For Na2CoNiAs2 (P-4m2), the biaxial strain in the (110) plane giving a volume per atom of 17.89 Å³ within 0.03 Å³ is located with PBE calculations in VASP. Results can be obtained at -2.25, -1.5, -0.75 and 0 % and at no intermediate or additional settings.

A first run is made at 0 %, giving 18.08 Å³. It is known that stretching a crystal usually gives it more volume. With the current value too high, −1.5 % was therefore chosen next, and 17.70 Å³ was obtained. From a straight line through the last two results, the target is expected at about −0.75 %. The run at −0.75 %, the nearest possible, gives 17.88 Å³. The target of 17.89 Å³ is thus met within the tolerance, and the search is concluded after three runs.

For reference, the runs are tabulated below in the order of execution.

```
strain (%),volume per atom (Å³)
0,18.08
-1.5,17.70
-0.75,17.88
```